Determination of the share of Sn replaced by Pb at which Si8GeSn3 (Cm) attains a target density

The question addressed was at which share of Sn replaced by Pb the density of Si8GeSn3 (Cm) attains 4.533 g/cm³, within 0.090 g/cm³. It was answered by PBEsol calculations performed with VASP. For this search, computations are limited to the settings 0, 33.3, 66.7 and 100 %.

A first calculation was made at 33.3 %, yielding 4.324 g/cm³. The first value lies below the target. To establish which way to proceed, a second run was carried out at 66.7 %. The result was 4.781 g/cm³. The target of 4.533 g/cm³ is bracketed by the results for 33.3 % and 66.7 %, two neighbouring settings, yet it is not met within the tolerance by either. Of the two, 33.3 % comes closest, with 4.324 g/cm³. If a straight line is drawn between the results, the target is reached at about 49 %.